### Finding the biaxial strain in the (110) plane that gives ZrW2 (cubic Laves) a target in-plane stress

Target: an in-plane stress of 2.906 GPa ± 0.400 GPa for ZrW2 (cubic Laves). The setting varied is biaxial strain in the (110) plane, and each run is an EAM calculation in LAMMPS. The available settings are limited to -1, -0.5, +0.5 and +1 %.

The first run, at +1 %, gives 3.638 GPa. The value so far is too high. Since more stretching needs more tensile stress, the next run used −0.5 %, which gave −1.907 GPa. The runs at −0.5 % and +1 % enclose the target, so the next setting is +0.5 %, between them. The result is 1.849 GPa. The settings +0.5 % and +1 % are adjacent, and their results bracket 2.906 GPa. Neither is close enough, so no setting is accepted. The nearest result is 3.638 GPa, from +1 %, and a straight line between the two points crosses the target at about +0.80 %.